Using PET-OMat-S in UPET, we search for the biaxial strain in the (110) plane at which the mean nearest-neighbour distance of Zr2SiGeO8 (I-4) equals 1.8024 Å, give or take 0.0004 Å. Since calculations could be done at -1.5, 0, +1.5 and +3 % only, the question must be answered among these values.

A first calculation at +3 % yields 1.8038 Å. With the value too high, the relevant fact is that stretching a crystal usually moves its atoms apart. Accordingly the next run uses +1.5 %, giving 1.8022 Å. This is within the tolerance, so the search ends here.